Here is a search problem. For TaNbN (P31m), at which share of N replaced by C does the longitudinal speed of sound come to 5.78 km/s within 0.01 km/s? The runs use PET-MAD-S 1.6 in UPET. Only the settings 0, 33.3, 66.7 and 100 % are open to us, so we work with these.

The first run, at 33.3 %, gives 5.57 km/s. That is too low. From one run we cannot tell which way to go, so we try 66.7 % next. It gives 5.65 km/s. The last step went the right way but not far enough, so we go further to 100 %. This gives 5.78 km/s. This meets the target of 5.78 km/s within the tolerance, which took three runs in all.